## Finding the pressure that gives TaPb2BiO6 (Pmm2) the wanted band gap

We want to find the pressure at which TaPb2BiO6 (Pmm2) has a band gap of 1.9 eV, give or take 0.1 eV. To find it, we run HSE06@PBE in GPAW. One thing to keep in mind: the structures were relaxed beforehand with a different method, rev-vdW-DF2. We can only run the calculation at a fixed set of settings, namely 0, 1.5, 3 and 6 GPa.

At 0 GPa, the first calculation comes out at 2.3 eV. So the opening run was at the edge of the range, and it gave too high a value. There is no room to go further out, which means every remaining candidate is on one side. We take 1.5 GPa next and get 2.2 eV. Using a straight line through the two latest runs, we'd expect the target at about 6.0 GPa. We run the nearest setting, 6 GPa, and get 1.9 eV. That is within the tolerance, so the search ends here, after three runs.